# Which of the crystals that contain tungsten reaches the wanted mean nearest-neighbour distance?

Among 11 crystals that contain tungsten, we look for a mean nearest-neighbour distance of 2.6642 Å within 0.0300 Å, running r2SCAN calculations in the unnamed code for one candidate at a time. We already know the mean atomic mass of all candidates, as the following table shows.

\begin{tabular}{lrr}
\hline
candidate & structure & mean atomic mass (u) \\
\hline
VWMoC & P3m1 & 86 \\
VW2 & I4/mmm & 140 \\
WMo2O9 & Cmmm & 43 \\
WP & NiAs type & 107 \\
MnWO4 & P2/c & 50 \\
WMo3N4 & Fdd2 & 66 \\
Al6WMo & P4/mmm & 55 \\
NbCrW2P2 & P4mm & 96 \\
Pt2WMo5 & P-4m2 & 132 \\
IrW & Pmma & 188 \\
NbV2WSi4 & Pmm2 & 61 \\
\hline
\end{tabular}

Earlier results for crystals that contain tungsten show that those with a higher mean atomic mass mostly have a larger mean nearest-neighbour distance, and this guides the choice.

Our first calculation, for IrW, yields a mean nearest-neighbour distance of 2.7208 Å. Too high. We therefore turn to VW2, whose mean atomic mass is lower at 140 u, and obtain 2.6764 Å. This crystal meets the criterion, and the search closes.